## Search of crystals of three elements for a crystal of given effective electron mass

This brief looks among 13 crystals of three elements for one with an effective electron mass of 0.282 mₑ, with a tolerance of 0.010 mₑ. Runs use AK13 in VASP, one candidate at a time. The crystal structures were relaxed beforehand with HSE06. Earlier calculations supply the following band gaps for the candidates.

```
candidate  structure  band gap (eV)
CaPb2O5         C2/c            1.2
HgPbTe2        P-4m2            0.6
InAlSb2         P3m1            1.1
MgSiO3           R-3            8.1
ZnGeO3           R-3            3.5
HgPbS2         P-4m2            1.4
CaGe2O5         C2/c            3.8
CaSi2O5         C2/c            6.7
GaAlN2          P3m1            3.9
GaBiO3            Cm            3.6
InAlN2          P3m1            1.8
MgSiO3          Cmcm            6.6
CaSn2O5         C2/c            2.9
```

Among crystals of three elements, a larger band gap has mostly gone with a larger effective electron mass in earlier results. This guides which candidate I try next. Starting with MgSiO3 (Cmcm), I obtain 0.444 mₑ. Too high. I pick GaBiO3, with a smaller band gap of 3.6 eV, and get 0.511 mₑ. The result of GaBiO3 moved away from the target, against the rule of thumb, so the band gap is not all that counts. Since the result is too high, we turn to a smaller band gap and take HgPbTe2 (0.6 eV). It gives 0.291 mₑ. The result is close enough to 0.282 mₑ. I take this crystal as the answer.